The question is which strain along [010] under uniaxial stress brings the transverse strain of MnFeNiPd (Pmmm) to 0.526 %, within 0.080 %. Calculations with PBE in VASP answer it. The set of possible settings is limited to -2, -1, +1 and +2 %.

At −2 %, the first result is 0.744 %.

So far the result is too high. Since a crystal that is stretched in one direction usually shrinks across it, the next setting is +1 %. It gave −0.357 %.

Fitting a straight line to the last two points puts the target at about −1.4 %. The run at −1 %, the nearest option, gives 0.358 %.

The search finds no suitable setting. −2 % and −1 % are adjacent, and 0.526 % lies between their results. Both miss the tolerance. The best of the two is −1 %, at 0.358 %. A linear estimate places the target at about −1.4 %.